# Tuning the volume per atom of Co (hcp) through the biaxial strain in the plane normal to [001]

The question is at which biaxial strain in the plane normal to [001] the volume per atom of Co (hcp) reaches 11.23 Å³, within 0.03 Å³. It is answered by PBE calculations in the unnamed plane-wave code. Runs can be performed at the following settings only: 0, +0.65, +1.2, +2.45 and +4.15 %.

A starting run at 0 % yields 10.87 Å³. Because stretching a crystal usually gives it more volume, a value that is too low indicates on which side the next setting should lie. The setting +1.2 % was taken and yielded 11.06 Å³.

About +2.27 % is obtained as a linear estimate from the last two runs. +2.45 % is the nearest setting available, and 11.25 Å³ is found there. This result is accepted, as it falls within the tolerance of the target. The search required three runs.